The task is to find, among 9 crystals that contain zirconium, one whose volume per atom equals 16.0 Å³ to within 0.3 Å³. Candidates are calculated one after another with PET-OMAD-S, using UPET.

The mean atomic mass is already known for each candidate and is listed in the following table.

\begin{tabular}{lrr}
\hline
candidate & structure & mean atomic mass (u) \\
\hline
Zr3TaSi2Ge2 & Fmmm & 82.01 \\
Zr3Hf2TiN6 & P3m1 & 63.55 \\
ZrTiH4 & P4/mmm & 23.85 \\
ZrTaSi2 & Pmmn & 82.09 \\
Lu3ZrS4 & Pm-3m & 93.05 \\
ZrAl2PbO6 & P4/mmm & 44.84 \\
ZrHfV2Re2 & Imm2 & 124.00 \\
ZrInCu2 & Heusler & 83.28 \\
Zr2HfSiO8 & I-4 & 43.08 \\
\hline
\end{tabular}

Earlier results for crystals that contain zirconium show that those with a higher mean atomic mass mostly also have a larger volume per atom, and this guides the choice among the candidates.

1. Beginning with Zr2HfSiO8, the volume per atom is found to be 10.5 Å³.
2. Too low, then. Moving to a higher mean atomic mass leads to ZrInCu2 (83.28 u), for which the calculation returns 15.9 Å³.

This crystal fulfils the requirement, and no further candidates need to be examined.